For RuSn2 (I4/mcm), the question is which biaxial strain in the (100) plane gives a strain normal to the plane of 0.70 %, within 0.10 %. Calculations with PET-OMat-S, run in UPET, are used to answer it. The runs were limited to -1.6, -0.8, +0.8 and +1.6 %, and any answer has to be chosen from among these settings.

We begin at -1.6 %, where the calculation gives 1.41 %. Because a crystal that is stretched in a plane usually gets thinner across it, a result that is too high tells us which side to search on. The next run uses +0.8 % and gives -0.62 %.

A straight line through the last two runs reaches the target at about -0.76 %. The nearest available setting is -0.8 %, which gives 0.70 %. That result is close enough to the target of 0.70 %, and no further runs are needed.